For Ti2IrRuO8 (Cmm2), I searched for the strain along [010] under uniaxial stress that sets its volume per atom to 10.863 Å³, within 0.007 Å³, using SevenNet-0 in SevenNet. The settings available to me were limited to -3, -2, -1 and 0 %.

I started at 0 % and got 10.959 Å³.
So far the value was too high. It is well established that stretching a crystal usually gives it more volume, so the next setting to try was −2 %, and it gave 10.859 Å³.
This is within the tolerance, so the search is over.
Interpolated between the runs, the point of exactly 10.863 Å³ comes at about −1.92 %.